# Selecting one of the crystals of space group P6/mmm by its density of states near the Fermi level

We search 11 crystals of space group P6/mmm for a density of states near the Fermi level of 0.416 states/eV per atom within 0.030 states/eV per atom. The density of states near the Fermi level of each candidate is calculated separately with SCAN in VASP 6.6.1.

For each candidate, the volume per atom has been calculated before. These values are summarised in the table that follows.

| candidate | volume per atom (Å³) |
|---|---|
| SrGa2Ag3 | 20.459 |
| Nb | 18.212 |
| TiB2 | 8.500 |
| TaAl2 | 15.842 |
| LaPd5 | 18.226 |
| ScC2 | 8.424 |
| HfB2 | 9.738 |
| TiGa2 | 15.316 |
| ZrB2 | 10.237 |
| CaCu5 | 14.513 |
| SrGa2Au3 | 19.986 |

For crystals of space group P6/mmm, earlier results link the volume per atom to the density of states near the Fermi level. Those with a larger volume per atom mostly have a higher density of states near the Fermi level. The search makes use of this trend.

1. The first candidate is TaAl2, with a density of states near the Fermi level of 0.623 states/eV per atom.
2. Too high a result calls for a smaller volume per atom. The candidate CaCu5, at 14.513 Å³, gives 0.405 states/eV per atom.

This value is within the tolerance. The search ends with this crystal, after two runs.